At which strain along [1-100] under uniaxial stress does the volume per atom of Zn2Cd2SeS3 (P3m1) come to 22.77 Å³, within 0.01 Å³? We find out with PBEsol in GPAW 26.7.0. Only a fixed set of settings is available: 0, +1.2, +2.4 and +3.6 %.

At +1.2 % the calculation gives 22.68 Å³.

Physics points the way here: stretching a crystal usually gives it more volume. With the value too low, we pick +3.6 %. The result is 22.87 Å³.

A straight line through the last two runs reaches the target at about +2.3 %. The nearest available setting is +2.4 %. It gives 22.77 Å³.

This meets the target of 22.77 Å³. The search ends.

Read the table from top to bottom to follow the runs as they happened.

```
strain (%)  volume per atom (Å³)
1.2                        22.68
3.6                        22.87
2.4                        22.77
```